Here the question is which of 13 crystals that contain phosphorus reaches an elastic constant C11 of 145.4 GPa, within 4.0 GPa. The candidates are calculated with PET-OMAD-S in UPET 0.3.1, one at a time.

Each candidate's formation energy has been calculated before, and the values are summarised below.

| candidate | formation energy (eV/atom) |
|---|---|
| AlGa3P3N (R3m) | −0.40 |
| KSnP (P6_3/mmc) | −0.12 |
| Al4GaP5 (R3m) | −0.53 |
| Al5As2PN2 (R3m) | −0.51 |
| Ga4InAs2P3 (R3m) | −0.31 |
| MgGeSbP (R3m) | 0.09 |
| ZnGeP2 (I-42d) | −0.21 |
| Al2AsP (R-3m) | −0.30 |
| Ga5InP6 (P3m1) | −0.35 |
| Al3Sb2P (I-4m2) | −0.22 |
| Al2Ga3InP6 (P3m1) | −0.40 |
| In3BP4 (R3m) | 0.05 |
| In3SbP2 (P3m1) | −0.11 |

For crystals that contain phosphorus, a higher formation energy has mostly gone together with a lower elastic constant C11 in earlier results. We use this to decide which candidate to try. Our first choice is AlGa3P3N, and its elastic constant C11 turns out to be 173.9 GPa. This is above the target. A higher formation energy should help. Al2AsP has a formation energy of −0.30 eV/atom, and its result is 145.5 GPa. This crystal therefore meets the target, and the search stops after two runs.